# Screening crystals that contain magnesium for a given density

Which of these 10 crystals that contain magnesium has a density of 5.13 g/cm³, within 0.08 g/cm³? To find out, we calculate the density candidate by candidate, with PBE in VASP 6.6.1.

Below, the candidates are listed with their mean atomic mass, which we know beforehand.

```
candidate,structure,mean atomic mass (u)
MgZr2N,P-1,55
MgTlF4,P6/mmm,51
Mg4Ge3N,P-3m1,41
Mg2O5,P-6m2,18
MgZr2O3,I4/mmm,42
MgCd2TeSe2,P-3m1,89
MgSn4N,P4/mmm,86
MgTl2PtC6N6,Fm-3m,49
MgZn5O6,P3m1,37
Mg2CdS3,P-1,43
```

For crystals that contain magnesium, earlier results suggest a simple trend: the mean atomic mass and the density tend to rise together, so a higher mean atomic mass mostly means a higher density. We let this trend guide the search.

The first candidate is MgZr2O3, and its density comes out as 4.58 g/cm³. Since the value is too low, the next candidate should have a higher mean atomic mass. We take MgZr2N, with 55 u, which gives 5.09 g/cm³. That matches the target of 5.13 g/cm³, so this is the crystal we wanted, and the search is complete after two runs.